### Finding a wanted minimum optical phonon frequency among crystals of space group Imm2 that contain antimony

Among 10 crystals of space group Imm2 that contain antimony, I wanted to find one with a minimum optical phonon frequency of 31.86 cm⁻¹, allowing 1.00 cm⁻¹. Rather than calculating all of them, I computed the minimum optical phonon frequency with PET-MAD-S 1.6 in UPET 0.3.1 for one candidate after another.

Earlier calculations provide the volume per atom of every candidate, and I collect them here.

| candidate | volume per atom (Å³) |
|---|---|
| Ga2InSb3 | 30.847 |
| AlGa2SbP2 | 22.995 |
| GaInTlSb3 | 33.706 |
| Ga3Sb2As | 26.745 |
| InB2Sb3 | 22.462 |
| AlGa2SbAs2 | 24.869 |
| In5Sb2As3 | 30.872 |
| AlGa2Sb2As | 26.878 |
| In5SbAs2P2 | 28.490 |
| Al2Ga3Sb2As3 | 25.177 |

Among crystals of space group Imm2 that contain antimony, a larger volume per atom has mostly gone together with a lower minimum optical phonon frequency in earlier results, and I let this guide my choice.

The search starts with AlGa2SbAs2. Its minimum optical phonon frequency is 67.01 cm⁻¹. Too high. The next choice is therefore GaInTlSb3, with a larger volume per atom of 33.706 Å³. Its result is 31.62 cm⁻¹. This is the crystal I was looking for, so the search ends here, after two runs.